We want the biaxial strain in the (001) plane that brings the mean nearest-neighbour distance of BaSn2PbO6 (Amm2) to 2.2009 Å, allowing 0.0007 Å either way. Calculations with PET-OMat-S in UPET 0.3.1 settle this. We can only run the calculation at -1, -0.5, 0, +0.5 and +1 %.

We start at 0 %, which gives 2.1982 Å. So far the result is too low. We know that stretching a crystal usually moves its atoms apart, and that points the search toward +0.5 %. The run with +0.5 % gave 2.2011 Å. This meets the target of 2.2009 Å within the tolerance, so no further runs are needed. If we interpolate between the runs, the value of exactly 2.2009 Å lies at about +0.466 %.